## Searching crystals that contain sulfur for a wanted transverse speed of sound

The target is a transverse speed of sound of 1.971 km/s, within 0.040 km/s, among 13 crystals that contain sulfur. Each candidate's transverse speed of sound is calculated in turn with SevenNet-l3i5+D3(BJ) in SevenNet 0.13.0. Earlier calculations already give the volume per atom of every candidate. They are listed below.

```
candidate      structure  volume per atom (Å³)
Mg2Zn6TeSeS6          Cm                  21.6
CdHgS2              P3m1                  25.7
Li2Ga2Se3S            C2                  21.9
CdS               P6_3mc                  25.3
Cd3Bi2S2Cl8         C2/m                  26.2
Mg3ZnCd2Se3S3       P31m                  24.4
Mg7ZnTeSeS6           Cm                  23.5
Sc2AlGaS6             Cm                  19.8
Be3Cd3Se5S          P3m1                  21.8
Cd3Hg3Se5S          P3m1                  28.6
LuAlGa2S6             R3                  19.0
Li2C2SN2O             Pm                  14.7
Na3LiS4            P-3m1                  19.4
```

The choice of candidates rests on earlier results for crystals that contain sulfur: those with a larger volume per atom mostly have a lower transverse speed of sound.

The search begins with Sc2AlGaS6, whose transverse speed of sound is 3.008 km/s.

Above the target. Cd3Bi2S2Cl8 has a larger volume per atom, 26.2 Å³, and gives 1.498 km/s.

A straight line through the last two results puts the target at a volume per atom of about 24.2 Å³. Of those left, Mg3ZnCd2Se3S3 comes nearest (24.4 Å³), and it gives 1.963 km/s.

That meets the target of 1.971 km/s, and the search stops after three runs.